# Which biaxial strain in the (001) plane gives the wanted volume per atom for Ga2InN3 (I-4m2)

This search looks for the biaxial strain in the (001) plane that gives Ga2InN3 (I-4m2) a volume per atom of 13.11 Å³. The tolerance is 0.02 Å³. Each run uses CHGNet 0.3.0 in the chgnet package. Only -2, -1, 0, +1 and +2 % can be used. Other settings are not available for runs.

The first run is at 0 %. It gives 12.97 Å³. The value so far is too low. It is known that stretching a crystal usually gives it more volume. The next setting is therefore +2 %. It gives 13.11 Å³. This lies within the tolerance. The search took two runs.